The question is at which share of O replaced by F the distance to the site's neighbours of GeO2 (rutile) reaches 2.0708 Å, within 0.0100 Å. I answered it with calculations using PBEsol in GPAW. Runs were only possible at 0, 6.25, 12.5 and 25 %, so the answer is limited to those points.

First try: 12.5 %, which gives 2.1039 Å. That is too high, and one run doesn't show which way to go, so the second run is at 25 %. It gives 2.2001 Å. The last two results, joined by a straight line, hit the target at roughly 8.2 %. So next is 6.25 %, giving 2.0770 Å. That is within tolerance of the target, so the search stops here.